Task: find which of 13 crystals of space group P4/mmm that contain oxygen has an elastic constant C33 of 297 GPa, within 9 GPa. The elastic constant C33 is calculated for one candidate at a time, with MACE-MPA-0 in MACE 0.3.16.

The candidates and their formation energy, as found in earlier calculations, are as follows.

| candidate | formation energy (eV/atom) |
|---|---|
| K3Ta2NbO9 | -2.7414 |
| YTiSO2 | -2.4620 |
| Ba3TiSn2O9 | -2.6154 |
| BaSrHfSnO6 | -2.9323 |
| Lu2ScAlO6 | -3.1370 |
| TiCdSeO2 | -1.7041 |
| Zn3GeO4 | -1.1999 |
| Ca2NbAlO6 | -3.0253 |
| YCd4SbS2O2 | -0.8463 |
| Sr3HfSn2O9 | -2.7358 |
| Ba3ZnP2O | -1.2751 |
| ZnCuO2 | -0.9843 |
| BaCaTa2O6 | -2.9569 |

Earlier results on crystals of space group P4/mmm that contain oxygen are used here. In that group, the elastic constant C33 is mostly lower where the formation energy is higher.

Run 1 is BaCaTa2O6. The elastic constant C33 comes out at 333 GPa. The result is above target. We move to a higher formation energy and pick Ba3TiSn2O9 (-2.6154 eV/atom). Result: 261 GPa. By a straight line through the last two results, the target lies near -2.7862 eV/atom in formation energy. K3Ta2NbO9 is closest at -2.7414 eV/atom. It gives 364 GPa. Too high, so we look for a higher formation energy. Sr3HfSn2O9 has -2.7358 eV/atom. It gives 293 GPa. This is the crystal that was looked for. The search ends after four runs.